# Screening crystals that contain magnesium by formation energy

This search asks which of 12 crystals that contain magnesium has a formation energy of -2.192 eV/atom, within 0.060 eV/atom. We calculate the formation energy with PBEsol in GPAW 26.7.0, one candidate at a time. Each candidate already has a volume per atom from earlier calculations. The table collects these values.

\begin{tabular}{lrr}
\hline
candidate & structure & volume per atom (Å³) \\
\hline
Mg2ZnTeSe2 & P-3m1 & 21.3 \\
Mg2ScTaS6 & Fm-3m & 22.2 \\
LiMgPdSn & P-42m & 16.8 \\
Mg3ZnGe2O8 & R-3m & 10.2 \\
BaMg2P2 & P-3m1 & 24.6 \\
Mg2Si & antifluorite & 21.1 \\
MgHg2Te2Se & Imm2 & 31.9 \\
BaMgGe & half-Heusler & 31.8 \\
Mg2SnH2O5 & Imm2 & 13.9 \\
Mg3HgS4 & P-4m2 & 23.3 \\
Li6MgCl8 & Fm-3m & 17.7 \\
Mg2GeH2O5 & Imm2 & 12.5 \\
\hline
\end{tabular}

Earlier results for crystals that contain magnesium show that those with a larger volume per atom mostly have a higher formation energy. This guides the choice among the candidates. The search begins with LiMgPdSn, which gives -0.558 eV/atom. That is too high, so the next candidate has a smaller volume per atom: Mg3ZnGe2O8, at 10.2 Å³. It gives -2.187 eV/atom. This crystal reaches the target of -2.192 eV/atom within the tolerance, and the search stops.